Screening crystals that contain copper for a target band gap

Target: a band gap of 3.758 eV, within 0.100 eV, among 14 crystals that contain copper. Each candidate is calculated in turn with B1WC in VASP. The calculations use structures relaxed with r2SCAN.

For all candidates, the mean atomic mass is known beforehand:

| candidate | structure | mean atomic mass (u) |
|---|---|---|
| CuAg2PSe4 | I-4 | 78.27 |
| YCuO2 | R-3m | 46.11 |
| Y2ScCuAg2O6 | C2 | 49.84 |
| GaCuSiSe4 | I-4 | 68.18 |
| CdCu2SnSe4 | I-42m | 84.26 |
| InCuSeS | Pm | 72.35 |
| ScAlCuAgS4 | I-4 | 46.45 |
| Sc2CuAgS4 | I-42m | 48.70 |
| GaCuSiSe4 | Aem2 | 68.18 |
| CaCu2GeTe4 | I-4 | 93.77 |
| InCuSe2 | P-4m2 | 84.08 |
| Cu2HgSiTe4 | Pmn2_1 | 108.27 |
| Cu2Ag4AsPSe8 | C2 | 81.01 |
| Al2CuAgS4 | I-42m | 44.20 |

In crystals that contain copper, earlier results link a higher mean atomic mass mostly to a smaller band gap. This trend guides which candidate comes next. We start with InCuSe2, which gives 0.559 eV. To raise the result, YCuO2 is chosen for its lower mean atomic mass of 46.11 u. It gives 3.947 eV. A straight line through the last two results puts the target at a mean atomic mass of about 48.23 u. Of those left, Sc2CuAgS4 comes nearest (48.70 u) and gives 2.515 eV. The result is too low. Next is ScAlCuAgS4, whose mean atomic mass is lower (46.45 u), giving 2.745 eV. Of the values computed in four runs, the one for YCuO2 (3.947 eV) came closest. By those results and the search rule, the wanted crystal should have a mean atomic mass between 46.11 u and 46.45 u. No untried candidate falls there, so the search ends without a result.